Task: among 9 crystals of space group Pa-3, find one with an entropy at 298 K of 34.2 J/(K·mol of atoms), within 0.8 J/(K·mol of atoms). Each candidate is calculated separately with PET-OMAD-S in UPET.

The table below lists the volume per atom of every candidate, taken from earlier calculations.

\begin{tabular}{lr}
\hline
candidate & volume per atom (Å³) \\
\hline
NiP2 & 13.13 \\
PtAs2 & 17.92 \\
RhSe2 & 17.88 \\
CoSe2 & 15.65 \\
PtBi2 & 25.27 \\
NiAs2 & 15.59 \\
PdAs2 & 17.94 \\
FeS2 & 12.59 \\
CuSe2 & 18.35 \\
\hline
\end{tabular}

In earlier results for crystals of space group Pa-3, crystals with a larger volume per atom mostly show a higher entropy at 298 K. That is the rule used here to select candidates. Starting with FeS2, the result is 17.5 J/(K·mol of atoms). Since the result is too low, we pick a crystal with a larger volume per atom, namely CuSe2 (18.35 Å³), and get 39.3 J/(K·mol of atoms). A straight line through the last two results puts the target at a volume per atom of about 17.00 Å³. Among the candidates left, RhSe2 comes nearest (17.88 Å³), and it gives 33.7 J/(K·mol of atoms). This crystal matches the target of 34.2 J/(K·mol of atoms) within the tolerance, so it is the one we were looking for.